Which of the crystals that contain arsenic has the wanted estimated Vickers hardness

The question was which of these 11 crystals that contain arsenic has an estimated Vickers hardness of 4.25 GPa, give or take 0.10 GPa. I ran the candidates one by one with PET-OMat-S in UPET 0.3.1. Below is what earlier calculations give for the volume per atom of each candidate.

```
candidate            volume per atom (Å³)
Ga4InAs5 (R3m)                       25.0
AlIn4As4P (Imm2)                     27.6
Al2InSbAs2 (Imm2)                    27.5
Ga6AsP5 (C222)                       21.3
In3AsP2 (Cc)                         27.5
AlIn4Sb4As (Imm2)                    33.8
Ga2SbAs (Pmn2_1)                     26.8
Al4SbAsP2 (R3m)                      23.6
AlGa4InAs3P3 (P1)                    23.1
Ga4In4Sb5As3 (Pmm2)                  30.7
Al4AsP2N (Pm)                        18.5
```

Earlier results help here. For crystals that contain arsenic, those with a larger volume per atom mostly show a lower estimated Vickers hardness. So the volume per atom guides the search.

I started with AlGa4InAs3P3, which gave 5.82 GPa. The value was too high, so the next candidate needed a larger volume per atom. Al2InSbAs2 has 27.5 Å³. Its result was 4.28 GPa. This one fits, so I stopped here.